The aim was to find, among 9 crystals of four elements, a crystal whose formation energy equals −0.346 eV/atom to within 0.080 eV/atom. Each candidate was calculated in turn using PBEsol in VASP 6.6.1. Earlier calculations provide the volume per atom of each candidate. These are collected in the following table.

\begin{tabular}{lr}
\hline
candidate & volume per atom (Å³) \\
\hline
Cu4Ag2AuSn (P3m1) & 15.31 \\
Hf2TiN2O (I4/mmm) & 10.78 \\
Hf2GeSnO8 (Pmmn) & 11.61 \\
In4AuPdSb4 (C222) & 24.34 \\
VWSi3Ge (P4mm) & 13.36 \\
Ag4SiGeS6 (P1) & 20.95 \\
MgCdGe2O6 (Pmn2\_1) & 9.87 \\
Zr2InNiAu (Cmmm) & 18.37 \\
Be3CdSe3S (R3m) & 18.77 \\
\hline
\end{tabular}

Among crystals of four elements, earlier results show that a larger volume per atom generally goes with a higher formation energy. This trend guided the choice of candidates. We began with Zr2InNiAu, for which the formation energy was calculated to be −0.574 eV/atom. With the result below the target, the search moved to Be3CdSe3S, whose volume per atom is larger at 18.77 Å³, and obtained −0.707 eV/atom. Be3CdSe3S did not follow the expected trend and moved the result away from the target. Since the volume per atom evidently does not account for everything, further candidates were calculated. Since the value was too low, Ag4SiGeS6 was calculated next, its volume per atom of 20.95 Å³ being larger. The result was −0.304 eV/atom. This crystal thus satisfies the target of −0.346 eV/atom and concludes the search.